The biaxial strain in the (100) plane needed for a given density of ZnGeSn2O4 (Cm)

For ZnGeSn2O4 (Cm), the question is which biaxial strain in the (100) plane gives a density of 5.486 g/cm³, with a tolerance of 0.020 g/cm³. The runs use MACE-MPA-0 in MACE 0.3.16. Calculations are available only at -2.4, -1.2, 0, +1.2 and +2.4 %.

The search begins at +2.4 %, which gives 5.154 g/cm³. So far the value is too low. It is known that stretching a crystal usually lowers its density, and this points to +1.2 % as the next setting. The calculation there gives 5.257 g/cm³.

A linear estimate from the two latest runs gives about −1.5 %. Running at −1.2 %, the closest available setting, yields 5.482 g/cm³. That is close enough to the target of 5.486 g/cm³, and the search stops here.